Calculations with r2SCAN+D3(BJ) in VASP, done one candidate at a time, are used to find which of 10 crystals of 5 elements has an effective hole mass of 2.6 mₑ within 0.1 mₑ.

Known values of the band gap from earlier calculations are collected for all candidates here.

```
candidate      structure  band gap (eV)
Ga3InTe2SeS           Cm          0.671
CuSnH12N2O6          P-1          1.636
CuSiH12N2O6          P-1          1.502
CuGeH12N2O6          P-1          1.569
BiSb5Te3Se4S2         P1          0.730
Al7GaTe3Se3S2         Pm          1.344
W3MoTe2Se3S3          Pm          0.638
Bi3SbTe3SeS2          Cm          0.454
GaSb3Te2SeS3          Cm          0.519
AlGa2In3Se3S3         Cm          1.268
```

Earlier results for crystals of 5 elements show that those with a larger band gap mostly have a larger effective hole mass. This guides the choice among the candidates.

1. For CuGeH12N2O6, the first candidate, the calculation gives 2.1 mₑ.
2. Since the result falls short of the target, CuSnH12N2O6 follows, its band gap being larger at 1.636 eV. The result is 2.6 mₑ.

With this result, the crystal sought has been found, and the search stops after two runs.